My question here is simple: what biaxial strain in the (0001) plane brings the electronic permittivity of SiC (P6_3mc) to 7.20, give or take 0.01? To find out, I ran PBE calculations in Quantum ESPRESSO 7.5. Only the following settings could be computed: -1, 0, +1 and +2 %.

The first calculation, at 0 %, comes out at 7.10. The result is too low, and I do not yet know which way to turn. At +2 %, I get 7.20. This is within the tolerance, so the search is over.